This memo covers a search through 11 crystals that contain bismuth for a band gap of 1.76 eV, with a tolerance of 0.20 eV. I run GLLB-SC calculations in GPAW on one candidate at a time. All structures used here had already been relaxed with r2SCAN. The mean atomic mass of each candidate is known in advance, as listed here.

```
candidate	structure	mean atomic mass (u)
BiCl2F	P4/mmm	74.72
Bi2Se3	Pnma	130.97
Tl3BiSe3	R3m	151.29
BiF3	Fm-3m	66.49
NaTi2BiO6	R3	42.37
ScInBi2O6	R3	67.37
BiClF2	P4/mmm	70.61
KMgBi	P4/nmm	90.79
Bi2Cl5F	I4/mmm	76.78
K3BiCl6	Fm-3m	53.90
TlBiTe2	R-3m	167.14
```

Earlier results for crystals that contain bismuth show that those with a higher mean atomic mass mostly have a smaller band gap. This relation guides the choice among the candidates.

First run: BiClF2, giving 3.37 eV. That is too high, so the next candidate should have a higher mean atomic mass. I chose KMgBi, whose mean atomic mass is 90.79 u. It gives 1.68 eV. The result meets the target value 1.76 eV, so this is the crystal I was looking for.